How strain along [001] under uniaxial stress controls the transverse strain of InBi (P4/nmm)

For InBi (P4/nmm), the transverse strain depends on strain along [001] under uniaxial stress. Which value gives -0.856 %, within 0.080 %? PET-OMat-S calculations in UPET decide. The choice of settings is fixed. Calculations can be done at -2.4, -1.2, +1.2 and +2.4 %, and at no other values.

Run one is at +1.2 %. It yields -0.471 %. Here the result is too high. It is known that a crystal that is stretched in one direction usually shrinks across it. Following this, we try +2.4 %. It yields -0.830 %. It meets the tolerance. In total the search took two runs.